## On the biaxial strain in the (110) plane required for a given volume per atom of KI (rock salt)

For KI (rock salt), the biaxial strain in the (110) plane is sought at which the volume per atom comes to 42.42 Å³, within 0.06 Å³. Each run is a calculation with PBEsol in VASP. The set of settings at which calculations were possible is limited to -2.25, -1.5, -0.75 and 0 %.

The starting point is 0 %, for which the calculation returns 43.15 Å³. At this stage the result is too high. It is known that stretching a crystal usually gives it more volume, and the search therefore moves to −1.5 %. This setting gives 42.39 Å³.

Since this agrees with the target of 42.42 Å³ to within the tolerance, the search concludes after two runs. Interpolating between the calculated points, a value of exactly 42.42 Å³ would correspond to roughly −1.441 %.